### Finding the pressure that gives CdS (wurtzite) the wanted minimum direct gap

The question is at which pressure the minimum direct gap of CdS (wurtzite) reaches 2.057 eV, within 0.008 eV. We answer it with HSE06 calculations in PySCF 2.15.1. Before these calculations, the crystal structures had already been relaxed with PBEsol. Runs exist for 0, 1, 2 and 4 GPa. Those are the only settings we can pick from.

The first run, at 0 GPa, gives 1.998 eV. So the opening run was at the edge of the range, and it gave too low a value. There is no room to go further out, which means every remaining candidate is on one side. We take 2 GPa next and get 2.074 eV. The runs at 0 GPa and 2 GPa lie on either side of the target. A setting in between, 1 GPa, gives 2.036 eV. The search ends without a match. Settings 1 GPa and 2 GPa are neighbours, and the target of 2.057 eV lies between their results, but neither result is within the tolerance. The closer of the two is 2 GPa, at 2.074 eV. Drawing a straight line between the two results, the target would be reached at about 1.6 GPa.